### Worked example: choosing among crystals of space group I4_1md that contain oxygen by Debye temperature

The task is to pick from 10 crystals of space group I4_1md that contain oxygen the one whose Debye temperature comes within 10.0 K of 573.1 K. Calculations with PBEsol in VASP are run for one candidate at a time. From earlier calculations we have the mean nearest-neighbour distance for each candidate. These values are shown below.

<table>
<tr><th>candidate</th><th>mean nearest-neighbour distance (Å)</th></tr>
<tr><td>HfSnO4</td><td>2.07</td></tr>
<tr><td>SiCO4</td><td>1.42</td></tr>
<tr><td>RuSiO4</td><td>1.80</td></tr>
<tr><td>WGeO4</td><td>1.97</td></tr>
<tr><td>HfTiO4</td><td>1.96</td></tr>
<tr><td>SiGeO4</td><td>1.79</td></tr>
<tr><td>IrSnO4</td><td>2.00</td></tr>
<tr><td>SnSiO4</td><td>1.81</td></tr>
<tr><td>HfGeO4</td><td>1.91</td></tr>
<tr><td>GeSnO4</td><td>1.91</td></tr>
</table>

Earlier results for crystals of space group I4_1md that contain oxygen show that mean nearest-neighbour distance and Debye temperature mostly move in opposite directions, so that a larger mean nearest-neighbour distance tends to go with a smaller value of Debye temperature. We use this to guide the choice among the candidates. Beginning with HfSnO4, we find 492.5 K. That falls short, so we pick a candidate with a smaller mean nearest-neighbour distance, namely HfTiO4 (1.96 Å), which yields 569.7 K. With this result the search ends, since the crystal matches the target of 573.1 K.